Among 11 crystals of space group Pnma, I looked for one with a volume per atom of 14.8 Å³ within 0.3 Å³, calculating the volume per atom with PBE in VASP for one candidate at a time.

The candidates and their known mean atomic masses are shown in the table below.

| candidate | mean atomic mass (u) |
|---|---|
| NbNiP | 60.86 |
| HfSi | 103.29 |
| DyCoSi | 83.17 |
| BiF3 | 66.49 |
| LuCrSn | 115.23 |
| LuCoGe | 102.18 |
| TbCoHg | 139.48 |
| SrSnO3 | 50.87 |
| FeB | 33.33 |
| SrH2 | 29.88 |
| TiCrSn | 72.86 |

Among crystals of space group Pnma, a higher mean atomic mass has in earlier calculations mostly gone together with a larger volume per atom, and I relied on this to choose the next candidate.

I began with HfSi and found a volume per atom of 17.1 Å³. This is too high, so I turned to a crystal with a lower mean atomic mass: DyCoSi, whose mean atomic mass is 83.17 u. It gave 16.5 Å³. The result lies above the target, which calls for a lower mean atomic mass. I took BiF3, at 66.49 u, and its calculation gave 14.8 Å³. With this result inside the tolerance, I identified this crystal as the one sought.